## A search over the pressure for a target minimum optical phonon frequency of HfTaC2 (P4/mmm)

Using GPAW 26.7.0 at the PBE level, I search for the pressure that brings the minimum optical phonon frequency of HfTaC2 (P4/mmm) to 162.3 cm⁻¹, with a tolerance of 0.7 cm⁻¹. The settings available to me were 0, 5, 10, 15 and 20 GPa, and I have no results in between.

My first run, at 0 GPa, gives 158.2 cm⁻¹. My first result, obtained at one limit of the settings, was below the target. With only one direction left to explore, I ran 10 GPa next and obtained 165.8 cm⁻¹.

From a linear estimate based on the last two runs, I expect the target near 5.4 GPa. I run the closest available setting, 5 GPa, and obtain 162.2 cm⁻¹. This matches the target of 162.3 cm⁻¹ within the tolerance, so I stopped the search after three runs.